**Screening gallium-doped crystals for a target value of the maximum gap near the Fermi level**

Using r2SCAN in the unnamed code, the maximum gap near the Fermi level is calculated for one candidate after another, in order to find which of 9 gallium-doped crystals reaches 2.761 eV within 0.200 eV. Earlier calculations give the following values of distance to the site's neighbours for the candidates.

```
candidate	crystal structure	defect	mean distance to neighbours (Å)
Mg2HfGeO6	R3	Ga-doped, cell of 40 atoms	2.01
BaIn2O4	P2_1/m	Ga-doped, cell of 28 atoms	2.08
ZnAg2I4	Pmn2_1	Ga-doped, cell of 28 atoms	2.82
ZnAg2GeSe4	I-4	Ga-doped, cell of 40 atoms	2.41
ZnCd3Te2S2	Cmm2	Ga-doped, cell of 32 atoms	2.54
BN	wurtzite	Ga-doped, cell of 72 atoms	1.79
CdS	wurtzite	Ga-doped, cell of 36 atoms	2.38
MgZn5Te3S3	Pm	Ga-doped, cell of 24 atoms	2.60
Si3Ge3N8	Imm2	Ga-doped, cell of 28 atoms	2.01
```

Among gallium-doped crystals, the maximum gap near the Fermi level has in earlier results mostly fallen as the distance to the site's neighbours rises, and the search is guided accordingly.

Starting with Ga-doped ZnCd3Te2S2, the calculated maximum gap near the Fermi level is 0.822 eV. The value is too low. Taking Ga-doped BaIn2O4 next, whose distance to the site's neighbours is 2.08 Å and thus smaller, gives 2.771 eV. As this agrees with the target value of 2.761 eV within the tolerance, this crystal is the one sought.